# The ionisation energy of sheets that contain cadmium and the search for a match

There are 11 sheets that contain cadmium to choose from. We want one with an ionisation energy of 6.3 eV, give or take 0.1 eV. Each candidate is calculated in turn with PBE+D3(BJ) in VASP. The mean nearest-neighbour distance of every candidate is already known from earlier calculations. Here they are.

```
candidate                             form  mean nearest-neighbour distance (Å)
Cd2AsI                        single layer                               2.6902
Cd3HgBr3Cl5                   single layer                               2.7005
CdGeBr6                       single layer                               2.5529
CdI2                              2 layers                               3.0029
CdF2                 turned 180°, F over F                               2.2794
ZnCdBr4                           2 layers                               2.6695
HfCdCl6                       single layer                               2.4870
TiCdCl6                       single layer                               2.3964
Sc2CdSe4     parallel, Se over a deeper Se                               2.5539
Cd2HgCl6                          2 layers                               2.6622
In2Cd2O5                          2 layers                               2.2493
```

Among sheets that contain cadmium, a larger mean nearest-neighbour distance mostly goes with a lower ionisation energy, according to earlier results. The search uses this to pick the next candidate.

The first candidate is HfCdCl6. Its ionisation energy comes out at 8.0 eV. Too high. Cd3HgBr3Cl5 has a larger mean nearest-neighbour distance, namely 2.7005 Å, so it comes next. It gives 7.4 eV. The result is above the target. We turn to a crystal with a larger mean nearest-neighbour distance: CdI2, at 3.0029 Å. Its result is 6.3 eV. This is the crystal the search was looking for.